**Finding the thickness of a film with (11-20) faces at which MgZn2CdS4 (P3m1) reaches a target mean nearest-neighbour distance**

At which thickness of a film with (11-20) faces does the mean nearest-neighbour distance of MgZn2CdS4 (P3m1) reach 2.329 Å, within 0.002 Å? We answer this with PET-OMat-S calculations in UPET 0.3.1. The settings you can choose from are 3.9, 5.9, 7.8 and 9.8 Å, and nothing in between can be run.

Starting at 7.8 Å, we obtain 2.359 Å. Too high so far. Since one run says nothing about the direction, we add a run at 9.8 Å. It gives 2.374 Å. The result moved away from the target, so we switch sides and calculate at 5.9 Å. It gives 2.358 Å. We are closer now, but still short of the target. Going further to 3.9 Å gives 2.330 Å. The result is within the tolerance, and the search is finished after four runs.

The table below lists all the runs described above, in the order in which they were made.

| thickness (Å) | mean nearest-neighbour distance (Å) |
|---|---|
| 7.8 | 2.359 |
| 9.8 | 2.374 |
| 5.9 | 2.358 |
| 3.9 | 2.330 |